Among 12 crystals of space group I-42d, the task is to find one with a volume per atom of 20.38 Å³, within 0.30 Å³. Candidates were run with mBEEF in VASP, one by one.

Below are the candidates with their mean atomic mass, a property known in advance.

```
candidate	mean atomic mass (u)
ZnSiAs2	60.83
ZnSiP2	38.85
CdZnS2	60.48
LiGaS2	35.20
ZnGeSb2	95.38
AlCuS2	38.66
MgZnS2	38.45
GaAlP2	39.66
CdSiAs2	72.58
SiPbAs2	96.28
GaAlAs2	61.64
Ga2GeSe	72.76
```

For crystals of space group I-42d, previous calculations suggest a simple rule: where the mean atomic mass is higher, the volume per atom is mostly larger. The next candidate is picked accordingly.

Starting with CdSiAs2, the calculated volume per atom is 23.93 Å³.

Above the target, so the search turns to a lower mean atomic mass. For GaAlP2, with a mean atomic mass of 39.66 u, the result is 20.43 Å³.

That settles it. This crystal is the one looked for, after two runs in total.